How to find the share of Te replaced by Se that gives Te (P3_121) a wanted mean nearest-neighbour distance

We want to find the share of Te replaced by Se at which Te (P3_121) has a mean nearest-neighbour distance of 2.50 Å, allowing 0.02 Å either way. Each run is a calculation with LDA in GPAW. Runs are available at 0, 33.3, 66.7, 83.3 and 100 % and at no other settings.

Starting at 0 %, the calculation returns 2.89 Å.

The value from the first run, made at the end of the range, is too high. The remaining settings all lie on one side, so 66.7 % comes next. It yields 2.56 Å.

The straight line through our last two points crosses the target near 79 %. Running at 83.3 %, the closest setting, gives 2.49 Å.

This is within the tolerance of the target, so the search ends here after three runs.